## Cd2SeS (P3m1): share of Se replaced by Te required for a given lattice parameter a

Task: find the share of Se replaced by Te that brings the lattice parameter a of Cd2SeS (P3m1) to 4.3393 Å (tolerance 0.0070 Å). Method: PBE, program: Quantum ESPRESSO. Runs can be carried out at 0, 33.3, 66.7 and 100 % and at no other setting.

The first run, at 66.7 %, gives 4.3881 Å. This is too high. One run does not show which way to go, so a second run is made at 100 %. It gives 4.4367 Å. The linear estimate from the last two runs is about 33 %. The next run is at the nearest setting, 33.3 %, and gives 4.3396 Å. The deviation from the target 4.3393 Å is within the tolerance. The search ends here.

The table below collects every run described so far, in the sequence in which they were performed.

| share replaced (%) | a (Å) |
|---|---|
| 66.7 | 4.3881 |
| 100 | 4.4367 |
| 33.3 | 4.3396 |